The aim was to identify the biaxial strain in its plane at which GaSb3Te2Se4 (single layer) has a mean nearest-neighbour distance of 2.732 Å, within 0.001 Å. To this end, PBE calculations were carried out with VASP. No runs are possible at settings other than 0, +1.5, +3 and +6 %.

At +3 %, a value of 2.730 Å was obtained. The value obtained so far was too low. Since stretching a crystal usually moves its atoms apart, the search moved to +6 %, which gave 2.732 Å. This result agrees with the target within the tolerance, so that no further runs were required.